### The pressure at which Ni3Cu3Sn2 (R-3m) attains a chosen lattice parameter c

Here the question is at which pressure the lattice parameter c of Ni3Cu3Sn2 (R-3m) comes to 20.72 Å (within 0.03 Å). Calculations with PBE in VASP 6.6.1 provide the answer. Runs are available at 0, 4, 8 and 16 GPa and at no other settings.

The first run, at 0 GPa, gives 21.10 Å. The value so far is too high. Since pressure usually shortens the lattice parameters, the next run moved to 4 GPa, which gave 20.89 Å. Following a straight line through the two most recent runs, we expect the target around 7.2 GPa. At 8 GPa, the nearest available setting, we obtain 20.71 Å. This meets the target of 20.72 Å within the tolerance, which concludes the search.